At which pressure does the minimum direct gap of SiH9C3Cl (P2_1/m) reach 6.71 eV, within 0.02 eV? Calculations with r2SCAN+D3(BJ) in the unnamed code answer this. Only the settings 0, 0.5, 1 and 1.5 GPa are available for runs.

The result of the first run, at 0 GPa, is 6.47 eV.

A result below the target from the first run, made at an extreme setting, leaves only one side of the range to explore. The search therefore moves to 1 GPa, where the value is 6.71 eV. The result lies within the tolerance, and the search stops here.